Using LAMMPS 22 Jul 2025 with Tersoff, we search for the pressure giving SiGe7 (Cm) a mean nearest-neighbour distance of 2.4069 Å, within 0.0020 Å. Only the settings 0, 1, 2 and 4 GPa are available for runs.

The first run, at 0 GPa, gives 2.4250 Å. So far the result is too high. Given that pressure usually brings the atoms closer together, 1 GPa is the natural next step, and it gives 2.4152 Å. A straight line through the last two runs reaches the target at about 1.8 GPa. The nearest available setting is 2 GPa, which gives 2.4058 Å. That is close enough to the target of 2.4069 Å, and the search stops here.